I searched for the biaxial strain in the (001) plane at which the calculated volume per atom of Hf2Cu (I4/mmm) equals 17.757 Å³ within 0.020 Å³. All runs used PBEsol in VASP. I could run the calculations only at the following settings: -1.6, -0.8, 0, +0.8 and +1.6 %.

At +0.8 %, the first calculation yielded 18.136 Å³. The last result was too high, and because stretching a crystal usually gives it more volume, the following run used -0.8 %. It returned 17.896 Å³.

A linear estimate from the last two results puts the target near -1.73 %. I used the closest available setting, -1.6 %, which gave 17.766 Å³. This falls within the tolerance, and the search was complete.